The task is to find the biaxial strain in the (001) plane at which Ti3Ir2W3 (Pmm2) has a density of 14.88 g/cm³, within 0.04 g/cm³, using MACE-MPA-0 in MACE. Calculations are available only at the following settings: -2.4, -1.2, 0, +1.2 and +2.4 %.

Starting at 0 %, the value comes out as 14.60 g/cm³. It is known that stretching a crystal usually lowers its density. As the value is too low, the search moves to -1.2 % and obtains 14.78 g/cm³. Drawing a straight line through the last two results puts the target near -1.9 %. At -2.4 %, the nearest setting, the value is 14.96 g/cm³. Between the adjacent settings -2.4 % and -1.2 % the result passes through 14.88 g/cm³, but neither setting gives a value within the tolerance. The best available choice is -2.4 %, at 14.96 g/cm³. The target would be reached at about -1.9 % on a straight line between the two results.

The runs described above are listed below in the order in which they were made.

| strain (%) | density (g/cm³) |
|---|---|
| 0 | 14.60 |
| -1.2 | 14.78 |
| -2.4 | 14.96 |